# Searching crystals of space group P-43m that contain tellurium for a target maximum zone-centre phonon frequency without LO shift

To find a crystal with a maximum zone-centre phonon frequency without LO shift of 174.1 cm⁻¹ (tolerance 4.0 cm⁻¹) among 8 crystals of space group P-43m that contain tellurium, we calculated candidates individually with LDA in VASP 6.6.1. Already known for all candidates, the mean atomic mass is shown below.

```
candidate  mean atomic mass (u)
Cd4Te3Se                  113.9
Na2Ca3Te4                  75.2
Zn4Te3Se                   90.4
ZnCd3Te4                  114.1
Hg4Te3Se                  158.0
Na2Zn3Te4                  83.6
Na2Mg3Te4                  69.9
Na2Cd3Te4                  99.3
```

In earlier results for crystals of space group P-43m that contain tellurium, those with a higher mean atomic mass were mostly found to have a lower maximum zone-centre phonon frequency without LO shift, and the candidates were selected accordingly. Starting with Zn4Te3Se, we obtain a maximum zone-centre phonon frequency without LO shift of 198.9 cm⁻¹. Next, Na2Cd3Te4 was chosen for its higher mean atomic mass of 99.3 u, since the previous value was too high. It yields 235.1 cm⁻¹. This step, to Na2Cd3Te4, went against the rule of thumb, indicating that the mean atomic mass alone does not decide. The search was continued. With the value above the target, we turned to ZnCd3Te4, whose mean atomic mass is higher at 114.1 u, giving 173.5 cm⁻¹. No other candidates were needed, because this crystal meets the target of 174.1 cm⁻¹ within the tolerance.